Among 10 crystals that contain indium, I looked for one with a band gap of 7.986 eV (within 0.100 eV), calculating the candidates one after another with Hartree-Fock in VASP. Before these calculations, all structures had been relaxed with r2SCAN.

The mean atomic mass is already known for every candidate and is listed below.

| candidate | mean atomic mass (u) |
|---|---|
| InS (Pnnm) | 73.4 |
| In4GeSb2Se (I-42m) | 106.8 |
| InCuSe2 (I-42d) | 84.1 |
| In5AsP4 (Imm2) | 77.3 |
| In8Ge2Sb4SeS (Amm2) | 103.9 |
| InSe (Pnnm) | 96.9 |
| CuInS2 (I-42d) | 60.6 |
| In4Cu4Se7S (Imm2) | 81.1 |
| In3AsP2 (I-4m2) | 80.2 |
| InCuTe2 (I-42d) | 108.4 |

Among crystals that contain indium, earlier results indicate that a higher mean atomic mass usually goes with a smaller band gap. That trend is used to guide the search.

1. First up is InSe, with a result of 6.992 eV.
2. The result is too low, so a crystal whose mean atomic mass is lower comes next. That is In3AsP2 (80.2 u), which gives 6.489 eV.
3. For In3AsP2 the value went the wrong way despite the rule of thumb, which shows that the mean atomic mass alone does not decide the outcome. Even so, the search goes on. Being too low, this calls for a candidate with a mean atomic mass that is lower. CuInS2, at 60.6 u, gives 8.030 eV.

That matches the target of 7.986 eV, and the search ends after three runs.